Adjusting the strain along [0001] under uniaxial stress to obtain a chosen effective electron mass for BaTiO3 (R3m)

The question addressed by these PBE calculations in FLEUR MaX-R8.1 is at which strain along [0001] under uniaxial stress the effective electron mass of BaTiO3 (R3m) equals 0.849 mₑ, within a tolerance of 0.020 mₑ. The geometries of the crystals come from an earlier relaxation with PBEsol. Only the settings -1.5, 0, +1.5 and +3 % were available for the runs.

We start at 0 %, where the calculation yields 0.935 mₑ.

The first value lies above the target, but with only one point the direction is unclear. A second run at +1.5 % gives 1.056 mₑ.

A straight line through the last two runs reaches the target at about -1.1 %. The nearest available setting is -1.5 %, which gives 0.857 mₑ.

That value is close enough to the target of 0.849 mₑ, and no further runs are needed.